The target is a mean nearest-neighbour distance of 2.879 Å ± 0.001 Å for HgTe (zinc blende). The required strain along [110] under uniaxial stress is found from PBE runs in VASP. The accessible settings are restricted to -1.6, -0.8, 0, +0.8 and +1.6 %.

The run at -1.6 % returns 2.875 Å.

Because stretching a crystal usually moves its atoms apart, a value that is too low points to -0.8 %. It gives 2.878 Å.

This is within tolerance, and the search ends.